## Choosing the share of Si replaced by Sn for a wanted density of Si5GeN8 (Pm)

Which share of Si replaced by Sn brings the density of Si5GeN8 (Pm) to 5.013 g/cm³, within 0.080 g/cm³? PBEsol calculations in the unnamed plane-wave code give the answer. Settings are limited to 0, 40, 60, 80 and 100 %.

At 40 %, the first run gives 4.762 g/cm³. That is too low, and one run does not show which way to go, so a second run follows at 60 %: 5.175 g/cm³. The search ends without a match. Of 40 % and 60 %, whose results enclose the target 5.013 g/cm³, 60 % is closer with 5.175 g/cm³, but still outside tolerance. A linear estimate places the target at about 52 %.